### Shear modulus across crystals of space group P6_3/mmc: locating a match

Goal: a shear modulus of 112.4 GPa, with a tolerance of 6.0 GPa. Candidates: 13 crystals of space group P6_3/mmc. Method: PET-OMat-S in UPET, one crystal per run. Earlier calculations give the mean nearest-neighbour distance of each candidate:

| candidate | mean nearest-neighbour distance (Å) |
|---|---|
| TiMo2N3 | 2.1606 |
| NaNbS2 | 2.5963 |
| HfAg3 | 2.9371 |
| Ti3TaC2 | 2.2604 |
| YAl3NiPd | 2.6508 |
| Ir5B4 | 2.1520 |
| ScGa3C3 | 2.1025 |
| AlInTe3 | 2.8200 |
| MgVP2 | 2.4791 |
| ScReC2 | 2.1878 |
| CrCoSi | 2.3605 |
| InCoNi | 2.5302 |
| LiYTa | 2.8176 |

Earlier results for crystals of space group P6_3/mmc show that a larger mean nearest-neighbour distance mostly goes with a lower shear modulus. This guides the choice. CrCoSi comes first, with a shear modulus of 70.8 GPa. Below target, so Ir5B4 is chosen for its smaller mean nearest-neighbour distance of 2.1520 Å. It yields 102.6 GPa. The last result is below the target, so the search moves to a smaller mean nearest-neighbour distance. ScGa3C3, with 2.1025 Å, gives 111.4 GPa. With this result, the crystal sought is identified.